At which share of Si replaced by Pb would the volume per atom of Si3Ge5Sn2 (C2) come to 24.021 Å³, within 0.300 Å³? This was determined by PBEsol calculations in the unnamed code. Runs were possible only at the following settings: 0, 33.3, 66.7 and 100 %.

The first run, at 66.7 %, gave 27.961 Å³. The result was too high. With only one point, the direction was unknown, so 100 % was tried next, and it gave 30.384 Å³. The last two runs, joined by a straight line, pointed to about 13 %. At 0 %, the closest available setting, the result was 23.815 Å³. This value was accepted as within the tolerance, which ended the search.

The runs are tabulated below in the order in which they were performed.

| share replaced (%) | volume per atom (Å³) |
|---|---|
| 66.7 | 27.961 |
| 100 | 30.384 |
| 0 | 23.815 |